For ZnCdO2 (P3m1), the band gap should reach 0.733 eV, within 0.020 eV. The task is to find the thickness of a film with (11-20) faces at which this happens. Each run is a PBEsol calculation in VASP. The calculations can only be done at 5.1, 6.8, 8.4 and 10.1 Å.

The first calculation is at 10.1 Å. The result is 0.652 eV. The first result, taken at the outermost setting, was under the target. The search can only move one way from there, so 6.8 Å followed, giving 0.907 eV.

The runs at 6.8 Å and 10.1 Å enclose the target. The setting 8.4 Å lies between them. There the result is 0.747 eV. This result is within the tolerance of the target. The search ends here.